## Selecting one of the crystals of space group Cmcm by formation energy

Using GPAW 26.7.0 with r2SCAN, the formation energy is calculated for candidates from 12 crystals of space group Cmcm, one at a time, until one reaches -1.1323 eV/atom within 0.1000 eV/atom.

The mean atomic mass is already known for every candidate and is listed below.

| candidate | mean atomic mass (u) |
|---|---|
| CoHO2 | 22.98 |
| CsAg2Cl3 | 75.83 |
| AlMoB | 44.58 |
| NaAlF4 | 20.99 |
| Re3B | 142.36 |
| K2AgP | 54.26 |
| NaGaF4 | 28.12 |
| K2AgAs | 65.25 |
| VHO2 | 20.99 |
| NaBH4 | 6.31 |
| NaBF4 | 18.30 |
| YRe2GeC | 109.19 |

Previous results show a tendency, within crystals of space group Cmcm, for a higher mean atomic mass to go with a higher formation energy. This informs the order in which candidates are examined. First to be calculated is NaGaF4, with a formation energy of -2.9351 eV/atom. This is too low, so a crystal with a higher mean atomic mass comes next: CsAg2Cl3, whose mean atomic mass is 75.83 u. It gives -1.1632 eV/atom. The result is within tolerance of the target, which identifies this as the crystal sought.